The target is an ionisation energy of 4.71 eV, within 0.10 eV. The candidates are 13 films that contain silicon. Each is calculated in turn with PBE in VASP. Earlier calculations give the band gap of each candidate. The table lists these values.

```
candidate          crystal structure                    film  band gap (eV)
SrCaAl4Si4(11-20)                  –  8 Å, Sr at the surface          0.330
SiPbC2(11-20)                 P6_3mc                   6.8 Å          0.479
SiGe5(11-20)                    P3m1         6.1 Å, H-capped          1.256
HfSiO4(010)                     Cmmm                  13.1 Å          1.639
CuSi2P3(11-20)                  P3m1                   3.7 Å          0.852
SiGeO4(001)                   P2_1/c                   7.0 Å          2.900
TiSi2O6(001)                    C2/c                   5.0 Å          0.547
Si3Ge2Sn(11-20)                 P3m1         8.1 Å, H-capped          1.169
Mg3Si3S2O7(001)                    –   7 Å, S at the surface          1.743
Ga2SiGeO7(010)                    Cm                   8.1 Å          1.856
Si3Ge2(100)                     C2/m        11.4 Å, H-capped          1.060
Si3GeSn2(100)                   Imm2         4.2 Å, H-capped          1.291
Si3Pb2C5(100)                     C2                   3.7 Å          0.365
```

Among films that contain silicon, a larger band gap mostly goes with a higher ionisation energy. Earlier results show this. We use it to pick the next candidate.

SrCaAl4Si4(11-20) is calculated first. Its ionisation energy is 3.47 eV.

The value falls short of the target. We pick a larger band gap. Si3Ge2(100) has 1.060 eV and yields 4.68 eV.

This crystal is the one we were looking for. The search ends.